Goal: find the biaxial strain in the (100) plane at which Si3GeSeN4O (P1) has a minimum direct gap of 4.17 eV, give or take 0.01 eV. Method: r2SCAN in VASP 6.6.1. The runs are limited to the following settings: -1.5, -0.75, 0 and +1.5 %.

The first calculation, at -1.5 %, gives 4.27 eV.
First run: an extreme setting, and the value is too high. There is nothing further out in that direction, so the search moves the other way. -0.75 % gives 4.26 eV.
Still short of the target in the right direction, so I continued to 0 % and got 4.25 eV.
Good direction, too small a step. At +1.5 % the result is 4.17 eV.
That meets the target of 4.17 eV within the tolerance. The search is finished.